The mean nearest-neighbour distance of Ni3Pt (Cu3Au type) as a function of shear strain between [110] and [001]: work so far

We want to find the shear strain between [110] and [001] at which the mean nearest-neighbour distance of Ni3Pt (Cu3Au type) comes to 2.5461 Å, to within 0.0020 Å, using PET-OMat-S calculations in UPET. Only the settings 0, +1.2, +2.4 and +3.6 % are available for runs.

Our first calculation was done at +1.2 %. It gives 2.5667 Å.
That is too high, and one run does not tell us which way to go, so we made a second run at +3.6 %. It gives 2.5449 Å.
The value is within the tolerance, and we stopped the search at this point, after two runs in total.